**Strain along [0001] under uniaxial stress as a handle on the uniaxial stress of AlGa2As2P (P3m1)**

We look for the strain along [0001] under uniaxial stress at which AlGa2As2P (P3m1) has a uniaxial stress of -1.8 GPa, within 0.3 GPa, using PW91 in VASP. Runs are possible only at the following settings: -2.4, -1.2, +1.2 and +2.4 %.

Starting at +1.2 %, we get 1.5 GPa. The current result is too high. We know that more stretching needs more tensile stress, so we move to -2.4 %, and the value there is -3.2 GPa.

A straight line through the two latest results hits the target at about -1.3 %. The closest setting is -1.2 %, with a result of -1.6 GPa. That is close enough to the target of -1.8 GPa, and the search stops.